Problem: which of 10 crystals that contain gallium has a Young's modulus of 67.6 GPa, within 5.0 GPa? The Young's modulus is calculated with SevenNet-l3i5 in SevenNet 0.13.0, one candidate at a time.

The following table lists the formation energy of each candidate, known from earlier calculations.

```
candidate	structure	formation energy (eV/atom)
GaInAsN	Pm	-0.0112
Y2Sc2GaN5	R3m	-1.4161
GaInAs2	P-4m2	-0.2817
Al2Ga2InP5	Imm2	-0.4662
Ga2InBiO6	R3	-1.5418
Ba2TaGaO6	Fm-3m	-2.7095
Al2GaInCu4O8	C2/m	-1.6119
Ga4SbAsP2	I-4	-0.3154
Al2Ga2InSbAs4	Cm	-0.3224
ScGaSnO5	P2/m	-2.3086
```

In earlier results for crystals that contain gallium, the formation energy and the Young's modulus mostly move in opposite directions: a higher formation energy, a lower Young's modulus. This trend guides the search among the candidates.

First candidate: ScGaSnO5, with 158.6 GPa. To lower the result, Al2Ga2InP5 is taken next, with a higher formation energy of -0.4662 eV/atom. It gives 99.0 GPa. The value is above the target. The next candidate, GaInAsN, has a higher formation energy of -0.0112 eV/atom and yields 61.2 GPa. The linear estimate from the last two results is a formation energy of about -0.0882 eV/atom. The closest remaining candidate is GaInAs2, at -0.2817 eV/atom, which gives 66.5 GPa. The tolerance is met, and the search ends with this crystal.